For WSnO5 (Pmn2_1), find the biaxial strain in the (010) plane at which the density comes to 6.863 g/cm³ within 0.030 g/cm³. Each run is a calculation with r2SCAN in VASP. At settings other than -4.5, -3, -1.5 and 0 %, no runs are possible.

To begin, −1.5 % is tried, giving 6.615 g/cm³.

The value so far is too low. Since stretching a crystal usually lowers its density, the next setting is −4.5 %, which gives 6.934 g/cm³.

Since the target falls between the values at −4.5 % and −1.5 %, −3 % is tried, giving 6.777 g/cm³.

Between the neighbouring settings −4.5 % and −3 % the result passes the target of 6.863 g/cm³, yet both miss the tolerance. So the search ends without a match. −4.5 % comes closest with 6.934 g/cm³, and a straight line between the two points gives about −3.8 % for the target.